This section describes a search for the strain along [010] under uniaxial stress that brings the volume per atom of BaZrAl8 (C2/m) to 20.938 Å³, with a tolerance of 0.010 Å³. All runs use MACE-MPA-0 in MACE. Runs are restricted to the settings 0, +1.2, +2.4 and +3.6 %.

The first run is made at +1.2 % and gives 20.853 Å³.

Because stretching a crystal usually gives it more volume and the current value is too low, +3.6 % is chosen for the next run. It yields 21.024 Å³.

A linear estimate places the target at about +2.4 %. Since +2.4 % is the nearest setting available, the next run is made there, with a result of 20.943 Å³.

The search therefore ends, the target of 20.938 Å³ having been reached within the tolerance after three runs.